### Adjusting the share of Cd replaced by In to reach a set lattice parameter a in ZnCd2Pt (P4/mmm)

The aim was to find the share of Cd replaced by In for which ZnCd2Pt (P4/mmm) has a lattice parameter a of 3.5370 Å, to a tolerance of 0.0070 Å. Calculations were carried out with PET-MAD-S 1.6 in UPET. Runs are available at 0, 25, 50, 75 and 100 % and at no other settings.

The search started at 100 %, where the value obtained was 3.6408 Å. An extreme setting was used for the first run, and its value exceeded the target. The remaining candidates therefore all lay to one side of it. Moving to 75 % gave 3.6101 Å. The last two results, joined by a straight line, point to about 15 %. A calculation at the nearest available setting, 25 %, gave 3.5351 Å. The result is within the tolerance, and no further runs were needed. In total the search took three runs.